## Finding the biaxial strain in the (11-20) plane that gives SiC (wurtzite) a target maximum zone-centre phonon frequency without LO shift

For SiC (wurtzite), which biaxial strain in the (11-20) plane brings the maximum zone-centre phonon frequency without LO shift to 1220.33 cm⁻¹, within 4.00 cm⁻¹? Each trial is an MEAM calculation in LAMMPS. The available settings are -2, -1, 0, +1 and +2 %. There are no runs at any other setting.

The first run is at 0 % and gives 1250.07 cm⁻¹.

Too high, and one run alone gives no direction. At +2 % the result is 1185.76 cm⁻¹.

On a straight line through the last two results, the target sits at about +0.9 %. At +1 %, the nearest setting, we get 1220.99 cm⁻¹.

That is close enough to 1220.33 cm⁻¹, within the tolerance, so the search ends after three runs.